Question: which of 9 sulfur-doped crystals that contain carbon has a substitution energy of 1.152 eV, within 0.070 eV? The substitution energy is calculated for one candidate at a time with PBEsol in VASP. The table below lists the change in volume per atom of each candidate, taken from earlier calculations.

```
candidate	crystal structure	defect	change in volume (%)
VC	rock salt	S-doped, cell of 32 atoms	3.49
ZrTi2CN2	I4mm	S-doped, cell of 30 atoms	3.81
NbMo3CN3	P3m1	S-doped, cell of 32 atoms	2.85
Hf4CN3	Pm-3m	S-doped, cell of 32 atoms	2.53
Re2C	P6_3/mmc	S-doped, cell of 24 atoms	2.71
TiTa2C3	P-3m1	S-doped, cell of 24 atoms	3.78
Hf4C3N	Cmmm	S-doped, cell of 32 atoms	2.69
Ta4W2CN5	Pm	S-doped, cell of 24 atoms	3.77
TiTaCN	R3m	S-doped, cell of 28 atoms	3.64
```

Guided by earlier results for sulfur-doped crystals that contain carbon, where a larger change in volume per atom mostly came with a higher substitution energy, the search picks candidates accordingly.

Starting with S-doped Ta4W2CN5 gives a substitution energy of 2.863 eV. That is too high, so a crystal with a smaller change in volume per atom is next: S-doped Re2C, with a change in volume per atom of 2.71 %. It gives 1.169 eV. Since this crystal fits, the search stops after two runs.